Density across crystals of space group Cm: finding a crystal with a set value

Problem: which of 13 crystals of space group Cm has a density of 6.804 g/cm³, within 0.300 g/cm³? The density is calculated for one candidate at a time with MACE-MPA-0 in MACE 0.3.16.

The candidates, with their known mean atomic mass, are:

| candidate | mean atomic mass (u) |
|---|---|
| Hf7TaC5 | 115 |
| Zn3BeTe4 | 89 |
| Zr2HfMoN4 | 64 |
| Al2GaN3 | 28 |
| TaWMo3 | 131 |
| Ta3NbO10 | 57 |
| K2TaNbO6 | 45 |
| HfTi3VN5 | 44 |
| GeSn3Pb4 | 157 |
| Al5In2Sb4AsP2 | 71 |
| Y2Sc3Al3N8 | 32 |
| Ga3AlAs4 | 67 |
| MgZnSn2O6 | 42 |

Here we rely on earlier results for crystals of space group Cm, in which a higher mean atomic mass mostly goes together with a higher density.

For Zr2HfMoN4, the first candidate, the result is 8.966 g/cm³.

Too high, then. Next is Y2Sc3Al3N8, whose mean atomic mass of 32 u is lower, and it yields 4.542 g/cm³.

From a linear estimate, the target corresponds to a mean atomic mass near 48 u. The closest remaining crystal is K2TaNbO6, at 45 u, and its result is 5.549 g/cm³.

Next, a linear estimate gives a mean atomic mass of about 61 u, and Ta3NbO10, with 57 u, is the closest candidate left. It gives 6.614 g/cm³.

With this crystal the search ends after four runs.